I want to find, among 11 crystals that contain indium, one with a minimum direct gap of 1.367 eV within 0.070 eV. Each candidate is calculated separately with PBEsol in the unnamed code. I start from the formation energies found in earlier calculations, listed here for each candidate.

```
candidate            formation energy (eV/atom)
Al3In2P5 (Imm2)                           -0.42
ScInCu2O4 (C2/m)                          -1.76
AlGa2InS6 (R3)                            -0.71
Sc2InF9 (Cmmm)                            -3.48
Y2Sc2Ga2InN7 (Imm2)                       -1.05
In2Si2O7 (C2/m)                           -2.32
Al2In2SbAs3 (Pm)                          -0.22
Zn3GaInO6 (R3m)                           -1.62
ScGaIn2N4 (R-3m)                          -0.42
Y2ScInN4 (Cm)                             -1.35
Y2ScInN4 (C2/m)                           -1.36
```

Among crystals that contain indium, a higher formation energy has mostly gone with a smaller minimum direct gap in earlier results, and this guides my choice.

I begin with Al2In2SbAs3 and get a minimum direct gap of 0.365 eV. To bring the value up I need a lower formation energy, so I calculate AlGa2InS6 (-0.71 eV/atom) and find 1.136 eV. Linear estimate: a formation energy of about -0.86 eV/atom. Among the remaining crystals Y2Sc2Ga2InN7 is closest, with -1.05 eV/atom, and I find 1.109 eV. The result for Y2Sc2Ga2InN7 moved away from the target, against the rule of thumb. So the formation energy is not all that counts, and I continue the search. Since that falls short, I pick Y2ScInN4 (Cm), with the lower formation energy of -1.35 eV/atom. Its result is 1.296 eV. I draw a straight line through the last two results. It meets the target at a formation energy near -1.46 eV/atom, so I take Y2ScInN4 (C2/m), with -1.36 eV/atom, and get 1.377 eV. That matches the target of 1.367 eV within the tolerance, so I stop here.